Finding the biaxial strain in the (001) plane that gives Pd4SiGe (C2/m) a wanted volume per atom

We look for the biaxial strain in the (001) plane that brings the volume per atom of Pd4SiGe (C2/m) to 15.48 Å³, allowing a deviation of 0.02 Å³. The runs are PBEsol calculations carried out in VASP 6.6.1. Here the available settings are -3.6, -2.4, -1.2 and 0 %, and results exist for no others.

We begin at 0 % and obtain 15.62 Å³. We know that stretching a crystal usually gives it more volume. With the value so far too high, this tells us to continue with -2.4 %, and that run yields 15.35 Å³.

Drawing a straight line through the last two results, we expect the target near -1.2 %. We therefore run at -1.2 %, the closest available setting, and obtain 15.47 Å³. Since this lies within the tolerance of the target value, we stop here, having made three runs in total.